### Screening crystals of space group Cmmm that contain palladium for a target density of states near the Fermi level

The task is to identify which of 10 crystals of space group Cmmm that contain palladium has a density of states near the Fermi level of 1.01 states/eV per atom, within 0.03 states/eV per atom. The density of states near the Fermi level is calculated with PBEsol in VASP, one candidate at a time.

Values of the volume per atom from earlier calculations are listed below for all candidates.

```
candidate    volume per atom (Å³)
Fe2Ni2PdPt3                 13.11
LaIn2Pd                     24.09
Ni5Pd2Pt                    12.15
MnNi2Pd2Pt3                 13.56
Mn3AuPd2                    14.70
CoPd                        12.66
LaGaInPd                    22.54
Pd2PbO3                     14.56
FePd3                       13.99
In3Ni2Pd                    17.86
```

The choice of candidates is guided by earlier results for crystals of space group Cmmm that contain palladium, in which a larger volume per atom mostly accompanies a lower density of states near the Fermi level.

1. The search begins with Mn3AuPd2, which gives 0.61 states/eV per atom.
2. Since the result is too low, the search moves to a smaller volume per atom. The candidate Ni5Pd2Pt, whose volume per atom is 12.15 Å³, gives 1.59 states/eV per atom.
3. Drawing a straight line through the two most recent results, one expects the target at a volume per atom of roughly 13.66 Å³. Among those left, MnNi2Pd2Pt3 (13.56 Å³) is nearest, and its result is 1.38 states/eV per atom.
4. The value is above the target. A larger volume per atom is therefore sought, and Pd2PbO3 (14.56 Å³) is calculated next, giving 0.58 states/eV per atom.
5. A linear estimate from the two latest results gives a volume per atom of approximately 14.02 Å³. Of the candidates not yet calculated, FePd3 lies nearest at 13.99 Å³, and it yields 1.00 states/eV per atom.

This result matches the target within the tolerance, so the crystal is the one being looked for. The search required five runs.